### Search among films that contain gallium for a target ionisation energy

The aim is to find, among 13 films that contain gallium, one with an ionisation energy of 5.15 eV, within 0.05 eV. Candidates are calculated one by one with HSEsol in VASP 6.6.1. All calculations start from structures previously relaxed with PBEsol.

The table lists the band gap of every candidate, taken from earlier calculations.

```
candidate         crystal structure                    film  band gap (eV)
AlGaCu2O4(001)                 Pnnm                   7.3 Å           2.44
AlGaInAs3(11-20)               P3m1                   8.2 Å           1.68
Ga2BiSb(110)                      –  9 Å, Sb at the surface           0.69
GaIn2As3(010)                    Cc                  19.0 Å           1.10
Ga2AsP(11-20)                   R3m                   5.9 Å           0.80
GaB2As3(110)                 Cmc2_1                  16.1 Å           1.37
GaInS2(100)                  Pmn2_1                   3.8 Å           1.85
GaInP2(100)                  Pmn2_1                   6.0 Å           1.75
GaCuSe2(110)                  I-42d                   7.9 Å           2.08
Sc2Ga3N5(110)                     –  8 Å, Sc at the surface           1.53
GaIn3N4(010)                     Cm                   5.2 Å           1.42
GaInBP3(11-20)                 P3m1                   3.7 Å           2.34
GaAlSb2(11-20)                  R3m                   6.5 Å           0.30
```

In earlier results for films that contain gallium, the ionisation energy is mostly higher when the band gap is larger. This is used to choose the next candidate. The search starts with AlGaCu2O4(001), which gives 5.67 eV. This is too high, so the next candidate has a smaller band gap: GaInS2(100), with 1.85 eV. It gives 6.16 eV. The result for GaInS2(100) moved away from the target, against the rule of thumb. Band gap alone does not decide the outcome. The search continues. Since the value is above the target, a candidate with a smaller band gap follows: GaIn2As3(010), at 1.10 eV. Result: 5.31 eV. Linear estimate: band gap about 0.96 eV. Nearest remaining candidate: Ga2AsP(11-20), at 0.80 eV. Result: 5.62 eV. Ga2AsP(11-20) does not follow the rule of thumb: its result moved away from the target. Other factors besides band gap play a part. To bring the value down, GaAlSb2(11-20) is taken next, with a smaller band gap of 0.30 eV. It gives 5.14 eV. It matches the target of 5.15 eV. Search complete after five runs.